Finding a desired surface energy among films with (10-10) faces that contain silver

The goal is a surface energy of 0.985 J/m², within 0.008 J/m². We test 8 films with (10-10) faces that contain silver one by one, using EAM in LAMMPS. The table lists the mean nearest-neighbour distance of each candidate, taken from earlier calculations.

| candidate | crystal structure | film | mean nearest-neighbour distance (Å) |
|---|---|---|---|
| Ag2Au7(10-10) | P-31m | 8.6 Å | 2.7483 |
| Ag2Pd7(10-10) | P-31m | 8.3 Å | 2.6875 |
| Ag(10-10) | P6_3/mmc | 5.1 Å | 2.8334 |
| NiCu2Ag(10-10) | P-3m1 | 9.2 Å | 2.5355 |
| Cu2Ag(10-10) | P-3m1 | 7.0 Å | 2.5431 |
| CoAg(10-10) | NiAs type | 9.2 Å | 2.5587 |
| AgAu(10-10) | R-3m | 4.2 Å | 2.7295 |
| AlAg(10-10) | P-3m1 | 5.1 Å | 2.7964 |

Earlier results for films with (10-10) faces that contain silver show that a larger mean nearest-neighbour distance mostly goes with a lower surface energy. This guides the choice.

For Ag2Pd7(10-10), the first candidate, the surface energy is 1.531 J/m². This is too high, so a crystal with a larger mean nearest-neighbour distance is next: Ag(10-10), with 2.8334 Å. It gives 0.651 J/m². The last two results suggest, by a linear estimate, a mean nearest-neighbour distance of about 2.7780 Å. AlAg(10-10) is closest among those left, at 2.7964 Å. It yields 0.980 J/m². This crystal matches the target of 0.985 J/m². No further candidates are needed.